This entry searches 13 crystals of space group I4/mmm for one with a Young's modulus of 316 GPa, within 10 GPa. Each candidate is calculated in turn with PBE in CP2K.

The table below lists the volume per atom of each candidate, taken from earlier calculations.

\begin{tabular}{lr}
\hline
candidate & volume per atom (Å³) \\
\hline
CoPt2Si6 & 15.1 \\
Sc3In2N5 & 12.2 \\
LaC2 & 17.2 \\
Zr2N2O & 18.1 \\
NbMo2 & 16.6 \\
WGe2 & 15.6 \\
TaRe2 & 15.9 \\
CoNi2Ge6 & 15.9 \\
Y2ScAlN4 & 12.8 \\
SrGa2Pd2 & 20.9 \\
Sr5Pb3 & 38.9 \\
CoPd2Si6 & 15.0 \\
Al2Co & 12.8 \\
\hline
\end{tabular}

Earlier results for crystals of space group I4/mmm show that those with a larger volume per atom mostly have a lower Young's modulus, which helps guide the choice.

1. The search starts with NbMo2, which gives 257 GPa.
2. The value falls short, so the search turns to Y2ScAlN4, whose volume per atom is smaller at 12.8 Å³. Its result is 308 GPa.

The result falls within the tolerance, so this crystal is the answer and no more candidates need checking.